Target: a density of 9.623 g/cm³ for MnCoNi3Pd3 (P-4m2), within 0.020 g/cm³, set by biaxial strain in the (100) plane. Runs use PET-OMat-S in UPET 0.3.1. Runs can be performed at -1.5, 0, +1.5 and +3 % and at no other setting.

First run: -1.5 %, with 9.883 g/cm³. The current value is too high. It is known that stretching a crystal usually lowers its density, so the search moves to +1.5 % and obtains 9.669 g/cm³. Moving further in the same direction, a run at +3 % gives 9.586 g/cm³. Between the neighbouring settings +1.5 % and +3 %, the results pass the target 9.623 g/cm³ without either coming within the tolerance. Setting +3 % comes closest, with 9.586 g/cm³. By linear interpolation the target would be reached at about +2.3 %.

All runs described above, in order of execution:

\begin{tabular}{lr}
\hline
strain (\%) & density (g/cm³) \\
\hline
-1.5 & 9.883 \\
1.5 & 9.669 \\
3 & 9.586 \\
\hline
\end{tabular}